For CoNiMo4 (R-3m), we look for the pressure giving a lattice parameter a of 4.356 Å, accepting results within 0.001 Å. The calculations use PBE in VASP. The workflow supports runs at the following settings only: 0, 1.5, 3 and 6 GPa.

We start at 0 GPa, which gives 4.341 Å. With the first run at the limit of the range giving too low a value, the remaining settings all lie on one side of it. Of these, 3 GPa is taken next. The result is 4.349 Å. The last two runs, joined by a straight line, point to about 5.6 GPa. Running at the nearest available setting, 6 GPa, gives 4.356 Å. That is within the tolerance of the target value, and no further runs are needed.